The question is which share of N replaced by P brings the lattice parameter a of GaN (rock salt) to 4.205 Å, within 0.050 Å. Calculations with r2SCAN in the unnamed plane-wave code answer it. Runs are possible only at 0, 25, 50, 75 and 100 %.

The first run, at 100 %, gives 5.118 Å.

The first setting lay at the edge of the range. The resulting value was too high. The search could only continue in one direction. It continued with 50 %. The value there is 4.741 Å.

The last step went the right way, but not far enough. The next run goes further, to 25 %. It gives 4.504 Å.

The value improved but still misses the target. The search moves on to 0 % and gets 4.217 Å.

The result lies within the tolerance. No further runs are needed.